The runs below search 13 crystals that contain tungsten for one whose band gap is 1.802 eV, allowing 0.070 eV either way. Each run covers one candidate and uses HSE06@PBE in GPAW. All crystal structures in this set come from an earlier relaxation with rev-vdW-DF2. Below, the candidates are listed with their mean atomic mass, which did not need to be calculated for the search.

```
candidate  structure  mean atomic mass (u)
W2SeS3            Cm                 90.47
WMoO6           Amm2                 46.97
W2TeSe3        P-3m1                122.03
W4SeS7          P3m1                 86.56
W3MoSe8         Pmm2                106.60
W4Te3Se5          Pm                126.08
WMoO6         Pmc2_1                 46.97
W4Te7Se         P3m1                142.29
W2TeS3        Pmn2_1                 98.58
W2SeS3            Pm                 90.47
W4Te7S            Pm                138.38
WMoTeSeS2       P3m1                 91.75
WMoO6         Pmn2_1                 46.97
```

Within crystals that contain tungsten, previous results show an opposite trend between the two properties: as the mean atomic mass increases, the band gap mostly decreases. The next candidate is chosen with this in mind.

First, WMoTeSeS2 is calculated. Its band gap is 1.040 eV. Too low, so the next choice is WMoO6 (Amm2), whose mean atomic mass is lower (46.97 u). The result is 1.811 eV. This crystal fits the search, and no further candidates are needed.